**Finding the biaxial strain in the (001) plane at which Ti2Ag (I4/mmm) reaches a chosen density**

The question is at which biaxial strain in the (001) plane the density of Ti2Ag (I4/mmm) reaches 6.557 g/cm³, to within 0.005 g/cm³. We answer it by calculation with r2SCAN in VASP 6.6.1. The calculations are limited to a fixed set of settings, namely -1, 0, +1 and +2 %, and no values in between are available.

At 0 %, the starting point, the result is 6.587 g/cm³. The value so far is too high. Since stretching a crystal usually lowers its density, the next setting should lie on the side this indicates, and so we take +1 %, which gives 6.555 g/cm³. That lies within the tolerance of the target, so the search ends here.